Runs with EAM in LAMMPS are used to find the pressure that brings the density of AgW (CsCl type) to 14.705 g/cm³, within 0.030 g/cm³. Calculations are available only at 0, 3, 6, 9 and 12 GPa.

The search starts at 3 GPa, which gives 14.847 g/cm³. So far the result is too high, and pressure raises the density. The search therefore continues with 0 GPa, giving 14.693 g/cm³. This is within the tolerance, so the search ends after two runs. Between the runs, exactly 14.705 g/cm³ corresponds to about 0.23 GPa.